## Finding among crystals of space group P-6m2 a crystal with a given mean nearest-neighbour distance

The aim is to find, among 13 crystals of space group P-6m2, a crystal with a mean nearest-neighbour distance of 2.3576 Å, accepted within 0.0300 Å. Each candidate is calculated separately with PBE, using VASP 6.6.1. The search is guided by the mean atomic mass, which is known for each candidate and listed here.

| candidate | mean atomic mass (u) |
|---|---|
| Fe2PI | 67.39 |
| Zn2AgAuPd2 | 108.07 |
| KYCr2O6 | 32.80 |
| Co2PdRuGe2 | 78.44 |
| Ti2TaN3 | 53.12 |
| WN2 | 70.62 |
| Cr6PdIr | 76.33 |
| CdAuSn2 | 136.70 |
| Al2Ni7Ge2 | 55.46 |
| BaAlGe | 78.98 |
| Ru6GePb | 110.78 |
| Al2Ni3Cu | 48.93 |
| Si2Pb | 87.79 |

Among crystals of space group P-6m2, a higher mean atomic mass has mostly gone with a larger mean nearest-neighbour distance in earlier results. This trend guides the choice of candidates. The search begins with Fe2PI, which gives 2.4152 Å. Since the value is too high, a candidate with a lower mean atomic mass is chosen next. This is Al2Ni7Ge2, whose mean atomic mass is 55.46 u, and its result is 2.3785 Å. That meets the target of 2.3576 Å within the tolerance, and the search stops after two runs.